The question is which pressure brings the volume per atom of Si (diamond) to 20.41 Å³, within 0.08 Å³. Calculations with r2SCAN in the unnamed code answer it. The set of possible settings is limited to -2, -1, 0, 0.9, 2.1, 4.5, 9, 15, 22.5 and 30 GPa.

First setting: 0 GPa. Result: 20.17 Å³. The value so far is too low. It is known that pressure lowers the volume per atom. This points to −2 GPa. The run there gave 20.61 Å³.

A straight line through the last two runs reaches the target near −1.09 GPa. The nearest available setting is −1 GPa. It gives 20.38 Å³. The value falls inside the tolerance. The search took three runs in all.